The aim of this search is to find which of 14 crystals that contain indium has a band gap of 1.12 eV, within 0.10 eV. The band gap is calculated with r2SCAN in the unnamed plane-wave code for one candidate at a time. Earlier calculations give the mean nearest-neighbour distance for each candidate, as shown in the following table.

```
candidate     structure  mean nearest-neighbour distance (Å)
AlIn3As4           P3m1                               2.5697
InPd4Sn2Sb       I4/mmm                               2.7308
YSc3InN5           I4mm                               2.2411
Y3Ga2InN6            Cm                               2.1976
In4SbAs2P           R3m                               2.6380
Al3Ga2InAs6          Pm                               2.4639
Al2GaInCu4O8       C2/m                               1.8818
InAu6Sn           P-6m2                               2.8830
TaInO4             Cmmm                               2.0041
In3Te2S          I4/mmm                               2.8655
Sc2In2As3N       I4/mmm                               2.4827
InCu6Sn           Fm-3m                               2.6980
InBi               R-3m                               3.4476
In2SiGeO7            Cm                               1.7542
```

Among crystals that contain indium, earlier results show that those with a larger mean nearest-neighbour distance mostly have a smaller band gap. This trend guided the choice of candidates.

For Sc2In2As3N, the first candidate, the band gap is 0.00 eV. This is too low, so a crystal with a smaller mean nearest-neighbour distance is tried next: TaInO4, whose mean nearest-neighbour distance is 2.0041 Å. It gives 3.05 eV. By a linear estimate from the last two runs, the target lies at a mean nearest-neighbour distance of about 2.3070 Å. The calculation for the nearest remaining candidate, YSc3InN5 with 2.2411 Å, gives 0.57 eV. A linear estimate from the two most recent results places the target near a mean nearest-neighbour distance of 2.1885 Å. Among the crystals left, Y3Ga2InN6, with 2.1976 Å, is closest and yields 1.67 eV. Within the four runs that were made, no crystal reached the target. The remaining window for the mean nearest-neighbour distance, bounded by 2.1976 Å below and 2.2411 Å above, follows from the results and from the rule that directed the search, and none of the untried candidates lies inside it. The nearest value obtained was that of Y3Ga2InN6, 1.67 eV.